### Search over biaxial strain in the (100) plane for a target strain normal to the plane of ZrTiO4 (Cmmm)

I wanted to find the biaxial strain in the (100) plane at which ZrTiO4 (Cmmm) had a strain normal to the plane of -0.36 %, to within 0.08 %, and ran PET-OMAD-S calculations in UPET to find it. The calculations could only be run at -1.6, -0.8, +0.8 and +1.6 %.

The first run, at -1.6 %, gave 0.77 %. The result so far was too high, and a crystal that is stretched in a plane usually gets thinner across it. That pointed to -0.8 % as the next setting, which gave 0.38 %.

A linear estimate from the previous two points gave about +0.72 %. I ran the nearest available setting, +0.8 %, which gave -0.37 %. With that run inside the tolerance, the search was complete after three runs.